Finding the shear strain between [001] and [100] at which MgSiAs2 (I-42d) reaches a target mean nearest-neighbour distance

The task is to bring the mean nearest-neighbour distance of MgSiAs2 (I-42d) to 2.412 Å, within 0.001 Å, by changing the shear strain between [001] and [100]. Each run is a PBEsol calculation in the unnamed plane-wave code. The available settings are 0, +1.8, +3.6 and +5.4 %. Runs at any other setting are not possible.

The first run, at +3.6 %, gives 2.415 Å.

The result is too high, and one run cannot tell us which way to move. At +1.8 % we get 2.418 Å.

The linear estimate from the last two runs is about +5.4 %. The closest setting we can use is +5.4 %. There the result is 2.412 Å.

The value matches 2.412 Å within the tolerance, and no further run is needed.